At which pressure does the lattice parameter a of Al2GaSb2As (Imm2) come to 4.1927 Å, within 0.0070 Å? Calculations with PET-OMat-S in UPET answer this. Calculations can be carried out for 0, 1.5, 3, 4.5 and 6 GPa only, and at no other setting.

Run 1 at 0 GPa: 4.3019 Å. Pressure usually shortens the lattice parameters. With the value too high, this points to 3 GPa as the next setting. Result: 4.2259 Å. Drawing a straight line through the last two points puts the target near 4.3 GPa. The run at 4.5 GPa, the closest available setting, gives 4.1944 Å. This is within tolerance of the target, and the search ends.